### Biaxial strain in the (0001) plane that gives ZnS (R3m) the wanted minimum direct gap

Calculations with r2SCANh in VASP 6.6.1 are used to find a suitable biaxial strain in the (0001) plane for ZnS (R3m). The target is a minimum direct gap of 3.463 eV. The tolerance is 0.006 eV. The structures used here come from a prior relaxation with r2SCAN. Runs are possible only at the following settings: -0.8, 0, +0.8 and +1.6 %.

The search starts at 0 %. The result is 3.451 eV. The result lies below the target. The direction of change is not yet known. The next run, at -0.8 %, gives 3.465 eV. The result matches the target of 3.463 eV within the tolerance. No further runs are needed. Interpolation gives about -0.686 % as the setting for exactly 3.463 eV.